Calculations with PET-OMat-S in UPET are used to locate the strain along [0001] under uniaxial stress at which AlN (wurtzite) has a volume per atom of 10.505 Å³, within 0.010 Å³. Calculations are available only at -2, -1, 0, +1 and +2 %.

At 0 %, the starting point, the value is 10.632 Å³.

It is known that stretching a crystal usually gives it more volume. Given a result that is too high, the search continued with -2 %, which gave 10.501 Å³. This satisfies the tolerance around the target 10.505 Å³, and the search concludes after two runs.